Which of 13 films that contain chlorine reaches an electron affinity of 5.02 eV, within 0.20 eV? We answer this with LDA in GPAW 26.7.0, calculating one candidate at a time. The following table lists the mean nearest-neighbour distance for each candidate, taken from earlier calculations.

| candidate | crystal structure | film | mean nearest-neighbour distance (Å) |
|---|---|---|---|
| CsICl2(11-20) | R-3m | 9.0 Å | 2.764 |
| RbKCl2(110) | P4/mmm | 9.4 Å | 3.065 |
| Cs2TeCl6(111) | Fm-3m | 17.4 Å | 2.745 |
| LiCl(110) | rock salt | 16.1 Å | 2.428 |
| KAuCl4(100) | I4/mcm | 10.6 Å | 2.415 |
| NaTiAsCl(11-20) | R3m | 7.0 Å | 2.565 |
| Li2LuCl5(100) | I4/m | 4.0 Å | 2.357 |
| CsCuGeCl6(111) | – | 11 Å, Cu at the surface | 2.312 |
| TiBrCl(101) | P4/nmm | 10.8 Å | 2.596 |
| CsLiGeCl6(111) | – | 11 Å, Li at the surface | 2.426 |
| Cs2GeCl6(111) | Fm-3m | 5.7 Å | 2.551 |
| Ba2PCl(11-20) | R-3m | 4.6 Å | 2.935 |
| Cs2SnCl6(111) | Fm-3m | 17.3 Å | 2.670 |

For films that contain chlorine, earlier results link a larger mean nearest-neighbour distance to a smaller electron affinity in most cases, and the choice of the next candidate follows this trend.

The search begins with Ba2PCl(11-20), which gives 1.92 eV. To raise the value, the next candidate is NaTiAsCl(11-20), with a smaller mean nearest-neighbour distance of 2.565 Å. It gives 3.34 eV. That is too low, so the next candidate has a smaller mean nearest-neighbour distance: Li2LuCl5(100), at 2.357 Å. It gives 5.05 eV. With this result inside the tolerance, the search is complete.